The aim here is to find the biaxial strain in the (11-20) plane that gives NiAuPdSn (P3m1) an in-plane stress of 1.3 GPa, within 0.1 GPa. I ran the calculations with PBEsol in VASP. The settings are limited to -2.4, -1.2, +1.2 and +2.4 %, so any run has to use one of them.

The first run, at -1.2 %, gave -1.2 GPa. The value so far is too low. Since more stretching needs more tensile stress, I moved to +2.4 %, which gave 1.5 GPa. The target is enclosed by the results at -1.2 % and +2.4 %, so the next run was at +1.2 %. That gave 0.9 GPa. This search ended without a match. +1.2 % and +2.4 % are next to each other among the available settings, and their results enclose 1.3 GPa, yet both fall outside the tolerance. I record +2.4 % as the closest, with 1.5 GPa. Interpolating linearly between them puts the target at about +2.0 %.